**Finding a crystal with a given linear thermal expansion coefficient at 300 K among crystals that contain bismuth**

Which of 12 crystals that contain bismuth comes to a linear thermal expansion coefficient at 300 K of 14.56 ×10⁻⁶/K, within 0.20 ×10⁻⁶/K, is found by calculating the candidates one after another with PET-OMAD-S in UPET. For each of the candidates, the formation energy is known from previous calculations:

\begin{tabular}{lr}
\hline
candidate & formation energy (eV/atom) \\
\hline
Mg4Ag4Bi3Sb (P-43m) & -0.17 \\
Ba2Mg4BiAs3 (Cm) & -0.84 \\
Ba2Mg4Bi3As (Cm) & -0.70 \\
BaLiBi (P6\_3/mmc) & -0.87 \\
Sr2Bi (I4/mmm) & -0.80 \\
ScBi (rock salt) & -0.74 \\
BaMg2BiAs (C2/m) & -0.77 \\
CaMg2Bi2 (P-3m1) & -0.58 \\
CaAuBi (half-Heusler) & -0.74 \\
LiCdBi (half-Heusler) & -0.26 \\
Sr2CaBi2 (P-3m1) & -0.88 \\
Li9BiSb2 (Immm) & -0.63 \\
\hline
\end{tabular}

For crystals that contain bismuth, earlier results suggest a useful rule: where the formation energy is higher, the linear thermal expansion coefficient at 300 K is mostly larger too. This helps decide which candidate to try.

The first candidate is BaMg2BiAs, whose linear thermal expansion coefficient at 300 K comes out at 15.93 ×10⁻⁶/K. This is too high, so the next candidate should have a lower formation energy: Sr2Bi, with −0.80 eV/atom. It gives 16.04 ×10⁻⁶/K. Against expectation, the result for Sr2Bi is further from the target than before. The formation energy is only part of the story, and the search proceeds. To bring the value down toward the target, we take BaLiBi, with a lower formation energy of −0.87 eV/atom. Its result is 11.29 ×10⁻⁶/K. Joining the last two results with a straight line points to a formation energy near −0.82 eV/atom. The closest remaining candidate is Ba2Mg4BiAs3, at −0.84 eV/atom, which yields 14.63 ×10⁻⁶/K. The target of 14.56 ×10⁻⁶/K has now been reached closely enough, and this crystal ends the search after four runs.